### Search over pressure for a target density in AlCoAg2 (P3m1)

To find the pressure at which the density of AlCoAg2 (P3m1) comes to 8.9 g/cm³ within 0.1 g/cm³, we ran PBEsol calculations in VASP. The possible settings were 0, 5, 10 and 15 GPa, and runs were restricted to these.

The first run, at 15 GPa, gave 9.4 g/cm³. Because pressure raises the density and the last result was too high, the next setting followed directly: 5 GPa. Its run gave 8.9 g/cm³. The value was within the tolerance, so we stopped after two runs.